VSn3O8 (Immm): share of Sn replaced by Nb required for a given net spin moment per atom

We seek the share of Sn replaced by Nb that brings the net spin moment per atom of VSn3O8 (Immm) to 0.16 μB, within 0.01 μB, using PBEsol calculations in VASP 6.6.1. Only the settings 0, 33.3, 66.7 and 100 % are available for calculation.

Starting at 100 %: 0.24 μB. Since the first run already sat at an end of the range and came out too high, every remaining candidate lies on one side of it. Next: 66.7 %. Result: 0.20 μB.

By a straight line through the last two points, the target lies at about 33 %. Next run at 33.3 %, the nearest possible setting, gives 0.16 μB. This is close enough to the target, and the search ends here after three runs.